## Choosing one of the crystals of space group P4/mmm that contain rhodium by its density

My aim was to find a crystal among 11 crystals of space group P4/mmm that contain rhodium with a density of 10.21 g/cm³, allowing a deviation of 0.30 g/cm³. Each candidate was calculated separately with PET-MAD-S 1.6 in UPET.

The table below lists the mean atomic mass of each candidate, which was already known.

| candidate | mean atomic mass (u) |
|---|---|
| Al2RhIr | 87 |
| TiRh | 75 |
| Al2PtRh | 88 |
| NbRh | 98 |
| Ta6PtRh | 173 |
| RhRu | 102 |
| Nb6PtRh | 107 |
| PtRhMo6 | 109 |
| Al4PtRh | 68 |
| RhW | 143 |
| Al5RhW2 | 76 |

Among crystals of space group P4/mmm that contain rhodium, a higher mean atomic mass mostly goes with a higher density, according to earlier results. This helped me decide which candidate to try.

For Al5RhW2, the first candidate, I got a density of 8.46 g/cm³.

This was too low, so I chose a crystal with a higher mean atomic mass next: NbRh, whose mean atomic mass is 98 u. It gave 10.38 g/cm³.

This crystal is the one I was looking for, so the search ended there.